Using VASP and r2SCAN, a series of runs was performed on NbC (WC type) to locate the strain along [0001] under uniaxial stress at which its mean nearest-neighbour distance equals 2.2640 Å within 0.0010 Å. Runs can be carried out at -1.6, -0.8, 0, +0.8 and +1.6 % and at no other settings.

At 0 %, the initial calculation yields 2.2731 Å. The result up to this point is too high. Given that stretching a crystal usually moves its atoms apart, the setting -0.8 % is taken next, and it gives 2.2684 Å. According to a straight line through the last two values, the target should be met at roughly -1.55 %. The run at -1.6 %, the nearest setting available, gives 2.2637 Å. The tolerance is satisfied with this run, which concludes the search after three runs.